Using PET-OMat-S in UPET, we calculate the volume per atom of GaAgSe2 (I-42d) at several settings of the strain along [100] under uniaxial stress, looking for the one that gives 25.76 Å³ within 0.01 Å³. Runs are available at -1.6, -0.8, 0, +0.8 and +1.6 % and at no other settings.

A first calculation at 0 % yields 25.80 Å³. Our current value is too high. Because stretching a crystal usually gives it more volume, the next run uses −0.8 %, and the result is 25.76 Å³. That is within the tolerance, and no further runs are needed.